# Search of crystals that contain carbon for a target density

Among 11 crystals that contain carbon, one with a density of 10.59 g/cm³, within 0.30 g/cm³, is sought. Calculations use MACE-MPA-0 in MACE, one candidate per run. The mean atomic mass of each candidate is already known and is listed below.

| candidate | structure | mean atomic mass (u) |
|---|---|---|
| CdCO3 | R-3c | 34 |
| Cs2PtC2 | P-3m1 | 97 |
| Zr4Al2CO | P312 | 56 |
| NbCrSiC | R3m | 46 |
| In2CO | R-3m | 64 |
| Ta2Nb2CN3 | C2/m | 75 |
| Zr3Ti3V2C4N4 | P2/m | 39 |
| Zr3HfC2N2 | Cmmm | 63 |
| Hf2TiC2O | I4/mmm | 74 |
| Si9Sn2C | P3 | 42 |
| Sc6ZnInC2 | P4/mmm | 47 |

Guide for crystals that contain carbon: a higher mean atomic mass mostly means a higher density, according to earlier results.

Ta2Nb2CN3 is calculated first. Its density is 11.44 g/cm³. The last value is too high. Moving to a lower mean atomic mass, the next candidate is In2CO, with 64 u. It gives 7.57 g/cm³. From a straight line through the two latest results, the target corresponds to a mean atomic mass of about 73 u. The next candidate is Hf2TiC2O, at 74 u, with a result of 10.59 g/cm³. This crystal satisfies the requirement, so no further candidates are checked. Total: three runs.